The aim is to determine at which pressure the lattice parameter c of ZnS (P6_3mc) reaches 31.231 Å, within 0.030 Å. This is addressed with calculations at the PBE level in the unnamed code. Calculations are available only at 0, 1.5, 3 and 4.5 GPa.

Initially, a run is made at 0 GPa. It returns 31.447 Å.

So far the result is too high. It is known that pressure usually shortens the lattice parameters. The search therefore moves to 1.5 GPa, and the result there is 31.233 Å. This lies within the tolerance, and no further runs are required.